## Selection among crystals that contain antimony by Debye temperature

Among 11 crystals that contain antimony we look for a crystal whose Debye temperature is 249 K to within 6 K. Each candidate is calculated separately with PET-OMAD-S, using UPET 0.3.1. The mean nearest-neighbour distance of each candidate is known from earlier calculations and is listed below.

| candidate | mean nearest-neighbour distance (Å) |
|---|---|
| RbGaSbH (P3m1) | 2.17 |
| Sc4AlInSb6 (Cm) | 2.76 |
| Ga4SbAs2P (I-42m) | 2.42 |
| B3SbAsP (Imm2) | 2.06 |
| Zn2Sn2SbP3 (C2) | 2.43 |
| PdPtSbAs (P3m1) | 2.66 |
| In3Sb2As (I-4m2) | 2.74 |
| Mg3Sb2 (C2/m) | 2.87 |
| In6Sb3As2P (P31m) | 2.65 |
| Ga2InSbAs2 (I-4m2) | 2.54 |
| Al3Ga2InSb6 (P1) | 2.66 |

For crystals that contain antimony, earlier results suggest that a larger mean nearest-neighbour distance usually comes with a lower Debye temperature, so the choice follows that trend.

First, In3Sb2As is calculated, with a Debye temperature of 204 K.

A candidate with a smaller mean nearest-neighbour distance should bring the value up. The next one is In6Sb3As2P, whose mean nearest-neighbour distance is 2.65 Å, and it gives 203 K.

The result for In6Sb3As2P does not follow the rule of thumb, since it is further from the target. The mean nearest-neighbour distance is only part of the picture, and the search goes on. A candidate with a smaller mean nearest-neighbour distance should bring the value up. The next one is Ga2InSbAs2, whose mean nearest-neighbour distance is 2.54 Å, and it gives 252 K.

In total three runs were needed, and the crystal found is Ga2InSbAs2, with 252 K.